**Searching crystals of space group P3m1 that contain sulfur for a given shear modulus**

The question here is which of 16 crystals of space group P3m1 that contain sulfur reaches a shear modulus of 39.85 GPa, within 1.00 GPa. Candidates are calculated one after the other with PBE+D3(BJ), using VASP. Listed below is the volume per atom for each candidate, known from calculations carried out earlier.

\begin{tabular}{lr}
\hline
candidate & volume per atom (Å³) \\
\hline
AlGaSeS & 22.95 \\
Hf2TeSeS2 & 23.94 \\
PtSnS4 & 20.49 \\
ReMoTe2S2 & 20.02 \\
In4SeS3 & 27.12 \\
WMoSeS3 & 17.92 \\
MgHgS2 & 24.04 \\
ZrPtS4 & 20.36 \\
HfTiSe3S & 21.77 \\
GaIn3Se2S2 & 26.50 \\
Ga4Te2SeS & 26.43 \\
GeSnSe3S & 23.17 \\
Hf3Se5S & 23.76 \\
WMoSe3S & 19.15 \\
Re2SeS3 & 17.39 \\
ZrHfSe3S & 23.63 \\
\hline
\end{tabular}

Among crystals of space group P3m1 that contain sulfur, earlier results suggest that the shear modulus mostly falls as the volume per atom rises. The search uses this to choose the next candidate.

First, Hf2TeSeS2 is calculated. Its shear modulus is 24.76 GPa.

The last result is too low, so a crystal with a smaller volume per atom is next: WMoSe3S, whose volume per atom is 19.15 Å³. It gives 44.55 GPa.

A linear estimate from the last two results places the target near a volume per atom of 20.29 Å³. The closest remaining candidate is ZrPtS4, at 20.36 Å³. It gives 27.01 GPa.

Drawing a straight line through the last two points gives a volume per atom of roughly 19.47 Å³ for the target, and the nearest remaining candidate, ReMoTe2S2 (20.02 Å³), yields 40.34 GPa.

The result for ReMoTe2S2, 40.34 GPa, is within the tolerance, so the search ends here after four runs.